Problem: find the biaxial strain in the (001) plane for which the in-plane stress of BaNi2P2 (I4/mmm) equals 1.020 GPa within a tolerance of 0.200 GPa. Calculations use PBE in VASP 6.6.1. Consider only -2, -1, +1 and +2 %, since runs at any other setting are not possible here.

Start with +2 %. The result is 2.162 GPa. The value so far is too high. Since more stretching needs more tensile stress, the next setting is +1 %. It gives 1.115 GPa. The value is accepted. In total, two runs were made.